The aim was a minimum direct gap of 0.664 eV for ZnAl2SiO6 (P-3m1), within 0.007 eV, by varying the pressure. Calculations used LDA in SIESTA. The crystal structures had been relaxed beforehand with PBE+D3(BJ). Only 0, 1.5, 3 and 4.5 GPa are available as settings for the runs.

Starting at 0 GPa, we obtain 0.611 eV.

An extreme setting was tried first. It gave a value that was too low, which left settings on one side only. The second run, with 3 GPa, gave 0.712 eV.

From a straight line through the last two results, the target lies at about 1.6 GPa. At 1.5 GPa, the closest setting, the value is 0.662 eV.

The search stops here, since the result matches 0.664 eV within the tolerance.